Matching a chosen maximum zone-centre phonon frequency without LO shift within a set of crystals of space group Amm2

The question here is which of 11 crystals of space group Amm2 has a maximum zone-centre phonon frequency without LO shift of 541 cm⁻¹, within 20 cm⁻¹. We calculate the maximum zone-centre phonon frequency without LO shift one candidate at a time, with PET-OMat-S in UPET. The table below lists the bulk modulus of each candidate, taken from earlier calculations.

| candidate | bulk modulus (GPa) |
|---|---|
| Fe2Co2NiPt | 167.17 |
| TiW2CN2 | 319.43 |
| IrMoO5 | 180.51 |
| Pd5IrSi2Ge | 167.95 |
| TaRe2WP4 | 215.05 |
| ZrSiGe2 | 83.83 |
| Zr2HfNi3 | 141.35 |
| TaWMoP3 | 208.98 |
| Fe3CoCuPd | 145.30 |
| VMoB2 | 281.54 |
| Ta2MoCN2 | 304.47 |

Earlier results for crystals of space group Amm2 show that those with a higher bulk modulus mostly have a higher maximum zone-centre phonon frequency without LO shift. This guides which candidate to try next.

1. We start with Fe2Co2NiPt, which gives 254 cm⁻¹.
2. Too low, so we pick a candidate with a higher bulk modulus. VMoB2 has 281.54 GPa and gives 708 cm⁻¹.
3. A linear estimate from the last two results points to a bulk modulus of roughly 239.47 GPa. We take TaRe2WP4, at 215.05 GPa the nearest one left, and obtain 437 cm⁻¹.

This is where the search stops. Judging by the results and the guiding rule, a matching crystal would have a bulk modulus somewhere between 215.05 GPa and 281.54 GPa. Among the candidates not yet tried, none lies there. The closest result so far is 437 cm⁻¹, for TaRe2WP4.